Which of 10 crystals of space group R3m that contain tin has a minimum optical phonon frequency of 48.6 cm⁻¹, within 3.0 cm⁻¹? The minimum optical phonon frequency is calculated with r2SCAN in the unnamed plane-wave code, one candidate at a time. The following table shows the volume per atom of each candidate. These values come from earlier calculations.

| candidate | volume per atom (Å³) |
|---|---|
| MgSnN2 | 14.06 |
| Si3Sn | 23.53 |
| Si7Sn3 | 24.27 |
| Ge5Sn3 | 27.44 |
| Hf2GeSn | 22.40 |
| Si7Sn | 21.79 |
| GeSnTeSe | 28.24 |
| ZrSnO3 | 14.69 |
| Si2GeSn | 24.15 |
| SnC | 16.07 |

Earlier results for crystals of space group R3m that contain tin show a pattern. Those with a larger volume per atom mostly have a lower minimum optical phonon frequency. That helps steer the search.

The first candidate is MgSnN2. Its minimum optical phonon frequency comes out at 125.5 cm⁻¹.

This is above the target. A candidate with a larger volume per atom should help, and Si7Sn3 has one, at 24.27 Å³. Its result is 47.5 cm⁻¹.

It lies within the tolerance, so this is the crystal that was sought. The search took two runs.